Which of 11 point defects in crystals that contain arsenic has a change in volume per atom of −4.1 %, within 0.1 %? To find out, we run PBEsol calculations in the unnamed code, one candidate per run.

From earlier calculations we already know the distance to the site's neighbours of each candidate:

\begin{tabular}{lrrr}
\hline
candidate & crystal structure & defect & mean distance to neighbours (Å) \\
\hline
Al2Ga2As3P & P-4m2 & N-doped, cell of 32 atoms & 2.0053 \\
Cu3AsSe4 & I-42m & I-doped, cell of 32 atoms & 2.7077 \\
Ba7Ga4As9 & Pmmn & Si-doped, cell of 40 atoms & 2.4177 \\
Ga2AsP & P-4m2 & 25\% Hg & 2.5594 \\
Cd2AsP3 & C2 & Ga-doped, cell of 24 atoms & 2.5423 \\
OsAs2 & Pnnm & Sb-doped, cell of 24 atoms & 2.5810 \\
MgGeAs2 & I-42d & Cu-doped, cell of 40 atoms & 2.3330 \\
SrPdAs & P6\_3/mmc & Cd-doped, cell of 24 atoms & 2.5580 \\
BaRu2As2 & I4/mmm & 6.25\% Si & 2.3320 \\
AlIn2Sb2As & P3m1 & 12.5\% Si & 2.6159 \\
AlGa4InAs2P4 & Cm & Se-doped, cell of 36 atoms & 2.5577 \\
\hline
\end{tabular}

Earlier results for point defects in crystals that contain arsenic show that those with a larger distance to the site's neighbours mostly have a larger change in volume per atom, so we use that to choose.

Our first calculation is for BaRu2As2 with 6.25% Si, which comes to −0.4 %. That is too high, so a crystal with a smaller distance to the site's neighbours comes next: N-doped Al2Ga2As3P, with a distance to the site's neighbours of 2.0053 Å. It gives −4.1 %. This is the crystal that meets −4.1 %, and we stop.